We seek the biaxial strain in the (001) plane at which YInN2 (P4/nmm) has a minimum optical phonon frequency of 55 cm⁻¹, to within 2 cm⁻¹. The answer comes from PBE calculations run in the unnamed plane-wave code. Runs can be carried out at -0.75, 0, +0.75 and +1.5 %, and at no other setting.

The initial run is made at 0 % and gives 89 cm⁻¹. The target lies below this value. A second run at +0.75 % is needed to see which way the value moves. It returns 79 cm⁻¹. The value moved toward the target but did not reach it. A run further along, at +1.5 %, gives 56 cm⁻¹. This lies within the tolerance of the target, and the search ends.